**Choice of the biaxial strain in the (001) plane for a prescribed volume per atom of Si4GeSnC4 (Imm2)**

We determine the biaxial strain in the (001) plane at which the volume per atom of Si4GeSnC4 (Imm2) reaches 13.441 Å³ within 0.030 Å³, using PBE calculations in VASP 6.6.1. Calculations are available only at the following settings: -1, 0, +1 and +2 %.

The first run, at 0 %, gives 13.095 Å³. The result so far is too low. Given that stretching a crystal usually gives it more volume, +2 % is chosen next and yields 13.442 Å³. This agrees with the target within the tolerance. The search ends after two runs. The interpolated setting for exactly 13.441 Å³ is about +1.99 %.